## Finding the strain along [0001] under uniaxial stress that gives BN (P6_3/mmc) a specified band gap

For BN (P6_3/mmc), the strain along [0001] under uniaxial stress is sought at which the band gap equals 4.219 eV within a tolerance of 0.008 eV. The calculations are done with r2SCAN+rVV10 in VASP. A run may be performed at each of the settings 0, +1, +2 and +3 %, but at no other setting.

The first run, at +3 %, gives 4.268 eV. The first run, at the extreme setting, gave a value that was too high, which leaves only one direction open. The run at +2 % comes next and yields 4.217 eV. The target is thus met within the tolerance, and the search concludes after two runs.